# Controlling the effective electron mass of Si2Ge3SnN8 (Imm2) by biaxial strain in the (001) plane

The question is at which biaxial strain in the (001) plane the effective electron mass of Si2Ge3SnN8 (Imm2) reaches 0.238 mₑ, within 0.003 mₑ. Calculations with PBEsol in GPAW 26.7.0 answer it. Calculations are available only at -2, -1, 0, +1 and +2 %, so the answer must be chosen from these settings.

A first calculation at 0 % yields 0.253 mₑ. The result lies above the target, but one run cannot tell which way the setting should move. A run at -1 % gives 0.318 mₑ. With the previous step leading away from the target, a run on the opposite side at +1 % gives 0.245 mₑ. A further step in the same direction, to +2 %, gives 0.238 mₑ, the last one having fallen short of the target. The result is within the tolerance, which ends the search after four runs.

The following table summarizes every run in the sequence in which it was carried out.

| strain (%) | electron mass (mₑ) |
|---|---|
| 0 | 0.253 |
| -1 | 0.318 |
| 1 | 0.245 |
| 2 | 0.238 |